## Screening crystals that contain indium by minimum direct gap

The question: which of 14 crystals that contain indium has a minimum direct gap of 1.437 eV, within 0.060 eV? We calculate the minimum direct gap with r2SCAN+D4 in the unnamed plane-wave code, one candidate at a time.

Here are the candidates with their known mean atomic mass:

| candidate | mean atomic mass (u) |
|---|---|
| InAlN2 (P3m1) | 42 |
| AlGa4InSb6 (R3) | 96 |
| GaInSeS (P-6m2) | 74 |
| AlIn3As2P2 (R3m) | 73 |
| In2TeSe (R3m) | 109 |
| InAg2BS4 (I-4) | 59 |
| InP (wurtzite) | 73 |
| In2Se2S (Imm2) | 84 |
| InS (R3m) | 73 |
| In2SeS (P-6m2) | 85 |
| Ga3InTeSe3 (P3m1) | 86 |
| AlIn3Se4 (P1) | 86 |
| GaInS2 (P6_3mc) | 62 |
| GaInCu2O4 (P-6m2) | 47 |

Among crystals that contain indium, a higher mean atomic mass mostly goes with a smaller minimum direct gap, according to earlier results. That helps us pick the next candidate.

1. The first candidate is Ga3InTeSe3, and its minimum direct gap comes out as 0.279 eV.
2. That is too low, so next we take a crystal with a lower mean atomic mass: InAlN2, whose mean atomic mass is 42 u. It gives 1.416 eV.

This crystal meets the target, and we stop after two runs.